At which biaxial strain in the (100) plane does the density of SiGe3 (P-4m2) come to 4.67 g/cm³, within 0.01 g/cm³? Calculations with PBEsol in GPAW answer the question. A run is possible at -3, -2, -1 and 0 %, and at no setting in between or beyond.

The first run, at 0 %, gives 4.60 g/cm³.

So far the result is too low. Because stretching a crystal usually lowers its density, the next run uses -1 % and obtains 4.67 g/cm³. With this result inside the tolerance, the search is complete.